**Setting the pressure to reach a wanted maximum zone-centre phonon frequency without LO shift for YHF (half-Heusler)**

Let us find the pressure at which YHF (half-Heusler) reaches a maximum zone-centre phonon frequency without LO shift of 977.65 cm⁻¹, to within 6.00 cm⁻¹. We try settings one at a time, calculating each with GPAW at the PBE level. Keep in mind that results can be obtained for 0, 4, 8 and 12 GPa only, so those are the settings we can check.

Our first try is at 0 GPa, and it comes out at 929.13 cm⁻¹. We began at one end of the range and got a value below the target. The search can only continue in one direction now. Trying 8 GPa gives 1020.45 cm⁻¹. Drawing a straight line through the last two points, we expect the target near 4.3 GPa. We run the closest setting, 4 GPa, and get 978.30 cm⁻¹. This meets the target of 977.65 cm⁻¹ within the tolerance, which took three runs in all.